Finding the strain along [0001] under uniaxial stress that gives Ti3Ta5C4 (P3m1) the wanted density

Goal: find the strain along [0001] under uniaxial stress that brings the density of Ti3Ta5C4 (P3m1) to 11.429 g/cm³ within 0.005 g/cm³, using PET-MAD-S 1.6 calculations in UPET 0.3.1. Only the following settings can be run: -1.5, -1, -0.5 and 0 %.

My first setting was 0 %, which gives 11.331 g/cm³. It is known that stretching a crystal usually lowers its density. The value I have is too low, so I stepped to -1 % on the appropriate side and obtained 11.396 g/cm³.

From the last two runs, a linear estimate points to about -1.51 %, so I chose -1.5 % as the nearest available setting. It gives 11.427 g/cm³. This value is acceptable, and I stopped the search.

I list the runs here in the sequence in which I carried them out.

```
strain (%)  density (g/cm³)
0                    11.331
-1                   11.396
-1.5                 11.427
```